Search among films that contain nitrogen for a set ionisation energy

We search 8 films that contain nitrogen for an ionisation energy of 6.0 eV, allowing 0.1 eV. The ionisation energy of each candidate is computed separately with r2SCAN in the unnamed plane-wave code. The table lists the mean nearest-neighbour distance for each candidate, taken from earlier calculations.

```
candidate         crystal structure    film  mean nearest-neighbour distance (Å)
LiSiNO(100)                  Pca2_1   5.2 Å                                 1.68
SrN6(010)                      Fddd  11.5 Å                                 1.38
In6PN5(10-10)                  P31m   5.5 Å                                 2.12
Si3As3N(0001)                P6_3/m   7.7 Å                                 2.03
ScN(001)                  rock salt   6.8 Å                                 2.19
Al2In2P3N(11-20)               P3m1   5.8 Å                                 2.25
Y2GaInN4(11-20)                R-3m   8.4 Å                                 2.13
AcN(10-10)                 wurtzite   3.7 Å                                 2.41
```

Candidates are chosen using a trend seen in earlier results for films that contain nitrogen. Those with a larger mean nearest-neighbour distance mostly show a lower ionisation energy.

1. The first candidate is Si3As3N(0001), and its ionisation energy comes out as 5.0 eV.
2. To raise the value, the next candidate has a smaller mean nearest-neighbour distance. This is LiSiNO(100) at 1.68 Å, giving 6.0 eV.

This crystal falls within the tolerance and is therefore the match. The search took two runs.